For BaTiO3 (cubic perovskite), the question is which biaxial strain in the (001) plane gives a volume per atom of 13.28 Å³ within 0.03 Å³. It is answered with PBE calculations, run in ABINIT. For this question the available settings are -1.2, 0, +1.2 and +2.4 %. No other values can be computed.

A first run is made at -1.2 %. It gives 12.89 Å³. It is known that stretching a crystal usually gives it more volume. As the value obtained so far is too low, the search moves to +1.2 %, and the result there is 13.29 Å³. This meets the target of 13.28 Å³ within the tolerance, and no further runs are needed. By interpolation between the runs, the setting for exactly 13.28 Å³ is about +1.14 %.